Which of 10 crystals that contain nitrogen has a transverse speed of sound of 5.294 km/s, within 0.090 km/s? To answer this, the transverse speed of sound is calculated for one candidate at a time with PBEsol in the unnamed code.

The following table lists the volume per atom of the candidates, drawn from calculations carried out earlier.

| candidate | structure | volume per atom (Å³) |
|---|---|---|
| Nb4Si2CN | P-3m1 | 13.54 |
| ScAl5N6 | P3m1 | 11.04 |
| Al5GaN6 | P31m | 10.61 |
| Ti2NbMoN4 | Cmmm | 9.76 |
| HfNbN | P4/nmm | 13.79 |
| TaNbN2 | P-6 | 11.24 |
| ZrHf2C2N | P3m1 | 12.13 |
| TaRuN | P4/nmm | 11.77 |
| RuWN2 | P3m1 | 11.14 |
| Si3Ge2SnN8 | Pm | 11.88 |

For crystals that contain nitrogen, previous results indicate that the volume per atom and the transverse speed of sound tend to move in opposite directions, a larger volume per atom mostly accompanying a lower transverse speed of sound. The next candidate is chosen with this in mind. The first calculation, for HfNbN, yields 3.132 km/s. That falls short, so the next candidate is Al5GaN6, with a smaller volume per atom of 10.61 Å³. The calculation gives 5.570 km/s. A straight line through the last two results puts the target at a volume per atom of about 10.97 Å³. Of the candidates left, ScAl5N6 comes closest (11.04 Å³), and it gives 5.136 km/s. The search ends here without a result. By the rule applied and the data gathered, the volume per atom of the wanted crystal ought to lie between 10.61 Å³ and 11.04 Å³. No remaining candidate has a value in this window. The closest approach was 5.136 km/s, for ScAl5N6.